Looking through crystals of two elements for a given band gap

The task here is to find, among 12 crystals of two elements, a crystal whose band gap is 1.639 eV within 0.100 eV. Each candidate is calculated in turn with mBJ in VASP 6.6.1. Before these calculations, the structures were relaxed with a different method, r2SCAN+rVV10.

As a guide, the following table lists the known mean atomic mass of each candidate.

| candidate | structure | mean atomic mass (u) |
|---|---|---|
| Pb3O4 | P2_1/c | 98 |
| MgS | Cmcm | 28 |
| Se2C | Pa-3 | 57 |
| MoO3 | P2_1/m | 36 |
| PbSe | rock salt | 143 |
| SnSe | Cmcm | 99 |
| Sn3O4 | P2_1/c | 60 |
| PbO | P4/nmm | 112 |
| CS2 | rutile | 25 |
| PbS | Cmcm | 120 |
| PbS | rock salt | 120 |
| SnO | Cmce | 67 |

Earlier results for crystals of two elements show that those with a higher mean atomic mass mostly have a smaller band gap. We use this to guide the choice among the candidates. Our first calculation is for MgS, and the result is 4.242 eV. Too high. Following the rule of thumb, we move to a higher mean atomic mass and calculate PbS (Cmcm) (120 u), which gives 1.632 eV. This crystal therefore meets the target of 1.639 eV within the tolerance, and the search ends after two runs.